We have 8 crystals of space group P4/mmm that contain ruthenium. We want one whose elastic constant C13 is 212 GPa, give or take 3 GPa. The elastic constant C13 comes from PBEsol calculations in VASP, one crystal after another. Earlier calculations give the formation energy of each candidate:

\begin{tabular}{lr}
\hline
candidate & formation energy (eV/atom) \\
\hline
TiRu6W & -0.101 \\
CoRu2W & -0.034 \\
PdRu & 0.263 \\
AlRu2Mo3 & -0.033 \\
NiRuGe2 & -0.186 \\
NbRu & -0.180 \\
AlRu2Mo & -0.265 \\
Ti2CuRu & -0.388 \\
\hline
\end{tabular}

Earlier results for crystals of space group P4/mmm that contain ruthenium show that a higher formation energy mostly goes with a higher elastic constant C13. This guides the choice.

For TiRu6W, the first candidate, the elastic constant C13 is 239 GPa.

Above the target. Next candidate: AlRu2Mo, with a lower formation energy of -0.265 eV/atom. Result: 211 GPa.

So the search ends with this crystal, close enough to 212 GPa.